The task is to find, among 10 crystals that contain germanium, one whose volume per atom is 20.62 Å³, within 0.70 Å³. Candidates are calculated one after another with PET-MAD-S 1.6 in UPET 0.3.1. The mean atomic masses of all candidates are available beforehand and listed here:

| candidate | mean atomic mass (u) |
|---|---|
| Cu2HgGeTe4 (I-42m) | 113.84 |
| SiGeSn2 (Pmm2) | 84.53 |
| ZnAlGe (P4mm) | 55.00 |
| GeSn (rock salt) | 95.67 |
| SiGe2Pb (P3m1) | 95.14 |
| GeCO4 (C2) | 24.77 |
| Ge2Sn (P-3m1) | 87.99 |
| ZrSiGe2O8 (Immm) | 32.71 |
| SiGe3 (R3m) | 61.49 |
| Ti3GeO8 (P2) | 28.69 |

Among crystals that contain germanium, a higher mean atomic mass has mostly gone with a larger volume per atom in earlier results, and this guides which candidate we try. First up is Ti3GeO8, which gives 9.94 Å³. The result is below the target, which points to a crystal with a higher mean atomic mass. For SiGeSn2, with a mean atomic mass of 84.53 u, the value obtained is 27.99 Å³. A linear estimate based on the last two results gives a mean atomic mass of about 61.73 u. The closest remaining candidate, SiGe3 with 61.49 u, gives 22.13 Å³. Following a straight line through the last two points, we look for a mean atomic mass near 55.55 u. That leads to ZnAlGe (55.00 u), with a result of 17.46 Å³. The search comes up empty this time. Every result so far, together with the rule we followed, points to a mean atomic mass between 55.00 u and 61.49 u for the wanted crystal. Yet no untried candidate has a value in that window. SiGe3 came closest, with 22.13 Å³.